The task is to identify which of 12 point defects in crystals that contain nitrogen has a defect formation energy of 6.26 eV within 0.30 eV. Candidates are calculated one after another with PBEsol, using VASP. Values of maximum shift of a host atom from earlier calculations are given below for all candidates.

```
candidate   crystal structure                                             defect  max. shift of a host atom (Å)
ZrHfCN                 P4/mmm                        C vacancy, cell of 31 atoms                           0.08
HfBrN                       –                Hf vacancy, sheet, cell of 23 atoms                           0.58
ZrTiN2                   Pmmn                       Ti vacancy, cell of 31 atoms                           0.09
ScAl2N3                    Cm          N vacancy (site 1 of 6), cell of 35 atoms                           0.09
GaIn3N4                  P3m1         In vacancy (site 1 of 3), cell of 31 atoms                           0.28
Al2GaIn3N6               P3m1  In-on-Al antisite (site 2 of 2), cell of 36 atoms                           0.22
Y2ScInN4                  R3m   Sc-on-Y antisite (site 2 of 2), cell of 32 atoms                           0.07
Sc2AlGaN4                P3m1                   N interstitial, cell of 33 atoms                           0.24
HfTiN2                  P-6m2                   B interstitial, cell of 37 atoms                           0.58
ZnCdC4S4N4                I-4                  N-on-S antisite, cell of 28 atoms                           0.23
ScInN2                   Pmm2  Sc-on-In antisite (site 1 of 3), cell of 24 atoms                           0.08
AlN                  wurtzite                   H interstitial, cell of 49 atoms                           0.04
```

The choice of the next candidate was guided by earlier results for point defects in crystals that contain nitrogen, according to which the defect formation energy mostly rises with the maximum shift of a host atom.

1. The first candidate is the N-on-S antisite in ZnCdC4S4N4, for which a defect formation energy of 1.97 eV is obtained.
2. This result is too low, so a crystal with a larger maximum shift of a host atom is taken next: the Hf vacancy in HfBrN, with a maximum shift of a host atom of 0.58 Å. It gives 12.62 eV.
3. With the result above the target, the In vacancy in GaIn3N4 is selected next for its smaller maximum shift of a host atom of 0.28 Å. This yields 6.39 eV.

As this value lies within the tolerance of the target, the search among the crystals was concluded with this candidate.